The question was which biaxial strain in the (111) plane brings the mean nearest-neighbour distance of InP (zinc blende) to 2.5821 Å, give or take 0.0008 Å. I answered it with PET-OMat-S runs in UPET 0.3.1. The calculations can only be done at -1, 0, +1 and +2 %, so those are the values to pick from.

I began with a run at 0 %. It came out at 2.5803 Å. The value so far is too low. We know that stretching a crystal usually moves its atoms apart. So I tried +1 % next. It gives 2.5822 Å.

This lies within the tolerance of the target. The search took two runs. Interpolating between runs, exactly 2.5821 Å would be reached at about +0.95 %.